Target: an elastic constant C11 of 115 GPa, within 2 GPa. Candidates: 12 crystals that contain mercury. Method: CHGNet 0.3.0 in the chgnet package, one candidate at a time.

Earlier calculations give the mean nearest-neighbour distance of every candidate. The values are listed below.

| candidate | structure | mean nearest-neighbour distance (Å) |
|---|---|---|
| Ag3Hg | Cu3Au type | 2.9990 |
| MgHgSe2 | P-4m2 | 2.6370 |
| MgCd2HgO4 | R3m | 2.1495 |
| YHg | CsCl type | 3.2315 |
| CdCo4HgO8 | F-43m | 1.9883 |
| La2NiHgO6 | R-3 | 2.0501 |
| HgCdSe2 | P-4m2 | 2.6934 |
| HgS | zinc blende | 2.5979 |
| HgO | rock salt | 2.4701 |
| HgSe | zinc blende | 2.7175 |
| HgS | rock salt | 2.7911 |
| Hg2SeS | P-4m2 | 2.6302 |

Earlier results for crystals that contain mercury show that those with a larger mean nearest-neighbour distance mostly have a lower elastic constant C11. This guides the choice.

First candidate: HgS (zinc blende). Result: 73 GPa. Too low. We pick a candidate with a smaller mean nearest-neighbour distance, La2NiHgO6 (2.0501 Å). The result is 114 GPa. The search is complete. This is the crystal it was looking for.